This section determines the strain along [1-100] under uniaxial stress that gives W4SeS7 (P3m1) a minimum direct gap of 1.271 eV, within 0.006 eV, from PBE calculations in CP2K. A preceding relaxation with PBE+D3(BJ) provides the crystal structures used here. The available settings are limited to 0, +0.8, +1.6 and +2.4 %.

A first run at 0 % gives a value of 1.360 eV. The result at the extreme setting exceeds the target, which leaves settings on a single side. Of these, +0.8 % is the next to run, and it returns 1.313 eV. From a straight line through the two most recent runs, the target lies at roughly +1.51 %. At +1.6 %, the closest available setting, we find 1.270 eV. The result meets the target of 1.271 eV within the tolerance, so the search stops after three runs.

All runs from the procedure above appear in the following table in the order we carried them out.

```
strain (%)	minimum direct gap (eV)
0	1.360
0.8	1.313
1.6	1.270
```